We search 9 crystals that contain oxygen for an effective electron mass of 0.15 mₑ, within 0.02 mₑ. One candidate is calculated at a time, with PBEsol in VASP 6.6.1. The structures used here come from an earlier relaxation with PBE.

The table lists the band gap of each candidate from earlier calculations.

```
candidate          structure  band gap (eV)
Y2Si2O7                 C2/m            4.7
Zn2GaIn3O8                Cm            0.7
Si4GeSnO12                C2            3.6
ScInO3                   R-3            3.0
CaSnO3      cubic perovskite            1.3
Zr2GeO6                 C222            4.5
ZrSnPb2O6             P4/mmm            2.2
MgCd3O4                P-43m            0.4
Zr4HfO10                R-3m            3.3
```

Earlier results for crystals that contain oxygen show that those with a larger band gap mostly have a larger effective electron mass. This guides the choice.

The first candidate is Si4GeSnO12. Its effective electron mass comes out as 0.61 mₑ.

Too high. We pick a candidate with a smaller band gap, Zn2GaIn3O8 (0.7 eV). The result is 0.14 mₑ.

This is the one that was looked for. The search stops after two runs.